**Search over biaxial strain in the (0001) plane for a chosen energy of the first bright exciton of LiNbO3 (R3c)**

This search looks for the biaxial strain in the (0001) plane that brings the energy of the first bright exciton of LiNbO3 (R3c) to 4.579 eV, to within 0.007 eV, using HSE06+BSE calculations in VASP. A prior relaxation with r2SCAN provided the crystal structures for these calculations. The set of permitted settings is limited to -2, -1, 0, +1 and +2 %.

A first calculation at 0 % gives 4.566 eV.
This is too low, and one run does not show which way to go. A second run at -2 % gives 4.624 eV.
Since the runs at -2 % and 0 % bracket the target, the next run is placed at -1 %. The result is 4.599 eV.
Between -1 % and 0 % the result passes the target of 4.579 eV, but both values stay outside the tolerance and no further setting is available. The best result is 4.566 eV, at 0 %. A straight line through the two results reaches the target at about -0.4 %.

The complete sequence of runs, as performed, is given in the table that follows.

| strain (%) | first bright exciton (eV) |
|---|---|
| 0 | 4.566 |
| -2 | 4.624 |
| -1 | 4.599 |